# Finding a crystal with a set Debye temperature among crystals that contain hafnium

This brief looks among 11 crystals that contain hafnium for one with a Debye temperature of 199 K, with a tolerance of 10 K. Runs use SevenNet-0 in SevenNet, one candidate at a time. Earlier calculations give the volume per atom of each candidate:

| candidate | structure | volume per atom (Å³) |
|---|---|---|
| ZrHfMn4 | P6_3mc | 14.29 |
| ZrHfGe2O8 | C2/m | 11.69 |
| BaSrHfTiO6 | Pmm2 | 13.77 |
| HfTi2WO8 | C2/m | 11.69 |
| Hf2PC | R3m | 19.32 |
| HfTiSO | P3m1 | 13.75 |
| ZrHfSi4 | P2/c | 16.35 |
| KLaHf2O6 | P4/mmm | 14.05 |
| MgHfCdGeO6 | R3 | 11.39 |
| Hf2TiVO8 | Cm | 13.52 |
| HfZn2 | cubic Laves | 16.59 |

I rely on a trend from earlier results for crystals that contain hafnium: those whose volume per atom is larger mostly have a Debye temperature that is lower.

My first run is for HfTiSO. The Debye temperature is 331 K. Too high. I pick ZrHfSi4, with a larger volume per atom of 16.35 Å³, and get 366 K. Against the rule of thumb, ZrHfSi4 moved the value away from the target. The volume per atom does not decide everything. As the value was above the target, Hf2PC was calculated next, having a larger volume per atom, 19.32 Å³. It gave 205 K. The result is close enough to 199 K. I take this crystal as the answer.